### Target elastic constant C44: a search among crystals that contain titanium

Candidates: 13 crystals that contain titanium. Wanted: an elastic constant C44 of 184 GPa, tolerance 5 GPa. The elastic constant C44 is computed candidate by candidate with PBEsol in the unnamed plane-wave code.

For each candidate, the volume per atom is already known from earlier calculations. The values are:

| candidate | structure | volume per atom (Å³) |
|---|---|---|
| TiNbB4 | P6/mmm | 8.72 |
| Zr2HfTiN4 | I-4m2 | 11.15 |
| TiNiGe | P-62m | 13.49 |
| TiAlCuIr | F-43m | 13.76 |
| TiNb2Ru3 | P4/mmm | 15.00 |
| La2TiPbO6 | R-3 | 14.73 |
| TiAl | NiAs type | 16.30 |
| TiNiGe | half-Heusler | 14.57 |
| ZrTiVN3 | I4mm | 10.04 |
| Ti2TaW5 | I4/mmm | 15.77 |
| Ti3Cu | Pm-3n | 14.95 |
| Ti3Nb3SiGe2 | P-62m | 15.88 |
| Ti2NbC2N | I4mm | 10.12 |

Earlier results for crystals that contain titanium show a trend. Those with a larger volume per atom mostly have a lower elastic constant C44. This guides the choice of the next candidate.

The first candidate is TiAlCuIr. Its elastic constant C44 comes out as 108 GPa. The value is too low, so the search moves to a smaller volume per atom. Ti2NbC2N has 10.12 Å³, and its result is 182 GPa. The target was 184 GPa. This crystal meets it. No further candidates are needed.